Runs with CHGNet 0.3.0 in the chgnet package are used to find the biaxial strain in the (001) plane at which Ti6CN5 (P2/m) reaches a mean nearest-neighbour distance of 2.137 Å. A deviation of up to 0.001 Å is accepted. Calculations are available only at 0, +0.8, +1.6 and +2.4 %.

Run 1 is at 0 % and gives 2.122 Å. A result that is too low calls for a change of setting. The change is chosen because stretching a crystal usually moves its atoms apart. +1.6 % is taken next. It yields 2.132 Å.

The straight line through the last two points gives +2.40 %. The nearest possible setting is +2.4 %. There the value is 2.137 Å. This value is close enough to the target. The search is complete.